### Screening crystals of space group P4/mmm that contain sulfur for a target transverse speed of sound

In this section, 15 crystals of space group P4/mmm that contain sulfur were searched for one with a transverse speed of sound of 3.67 km/s to within 0.06 km/s. The runs were made one after another with PET-OMAD-S in UPET. Before the search, the mean atomic mass of every candidate was available. These values are listed in the table that follows.

| candidate | mean atomic mass (u) |
|---|---|
| Y2PS | 60.2 |
| Ga2TeS | 74.8 |
| Mg2SeS | 39.9 |
| BeHgS2 | 68.4 |
| HfSF2 | 62.1 |
| CaPbS2 | 77.8 |
| RbCu4S3 | 54.5 |
| WMoS6 | 59.0 |
| Sr2SeS | 71.6 |
| GeSnS2 | 63.9 |
| ZrSF2 | 40.3 |
| Ge4Se3S | 69.9 |
| Sc2SeS | 50.2 |
| TiSF2 | 29.5 |
| Cd3SnS4 | 73.0 |

In choosing among the candidates, use was made of earlier results for crystals of space group P4/mmm that contain sulfur: those with a higher mean atomic mass had mostly shown a lower transverse speed of sound. The first crystal calculated was HfSF2. Its transverse speed of sound came out at 3.03 km/s. The result fell short of the target, and a candidate with a lower mean atomic mass was chosen, Sc2SeS at 50.2 u. This gave 3.28 km/s. A straight line through the two most recent results met the target at a mean atomic mass of about 31.6 u. Since TiSF2 came nearest with 29.5 u, it was taken next and gave 4.28 km/s. A linear estimate from the last two results placed the target near a mean atomic mass of 42.1 u. The closest remaining candidate was ZrSF2, with 40.3 u, which gave 3.59 km/s. A straight line through the last two results put the target at a mean atomic mass of about 39.0 u. Of the candidates left, Mg2SeS came nearest, at 39.9 u, and it gave 3.65 km/s. This result met the target of 3.67 km/s within the tolerance, so the crystal sought had been identified after five runs.